# Strain along [010] under uniaxial stress needed for a given density in La2Al6AgAu (P4mm)

Which strain along [010] under uniaxial stress gives La2Al6AgAu (P4mm) a density of 6.06 g/cm³, within 0.01 g/cm³? Runs with PBEsol in GPAW settle it. Runs are possible only at the following settings: -2, -1, 0, +1 and +2 %.

The search starts at 0 %, with a result of 6.00 g/cm³. -1 % comes next, because stretching a crystal usually lowers its density and the value so far is too low. It gives 6.03 g/cm³. A straight line through the last two runs reaches the target at about -2.0 %. The nearest available setting is -2 %, which gives 6.06 g/cm³. The result lies within the tolerance, so no further run is needed.